**Finding the share of S replaced by Se at which AgGaS2 (I-42d) reaches a given density**

Question: which share of S replaced by Se gives AgGaS2 (I-42d) a density of 5.3 g/cm³, to within 0.1 g/cm³? Runs with VASP at the PBEsol level settle it. We can run at 0, 25, 50, 75 and 100 % and at no other setting.

A first calculation at 0 % yields 4.8 g/cm³.

With the first run at an extreme setting and its value too low, the search can only continue to one side. 50 % gives 5.3 g/cm³.

This lies close enough to the target of 5.3 g/cm³, and the search is complete after two runs.